Finding the biaxial strain in the (001) plane that gives Cu2SiS3 (Cmc2_1) a chosen volume per atom

At what biaxial strain in the (001) plane does the volume per atom of Cu2SiS3 (Cmc2_1) come to 17.09 Å³, give or take 0.04 Å³? This search answers the question with PBE0-1/3 calculations run in the unnamed code. Runs are available at -3, -2, -1 and 0 % and at no other settings.

The first run, at 0 %, gives 17.84 Å³. The value obtained so far is too high. Since stretching a crystal usually gives it more volume, the next run uses -1 %, which gives 17.59 Å³.

The linear estimate from the last two runs is about -3.0 %. The nearest setting we can use is -3 %, and it gives 17.09 Å³. This is within the tolerance, so the search is complete.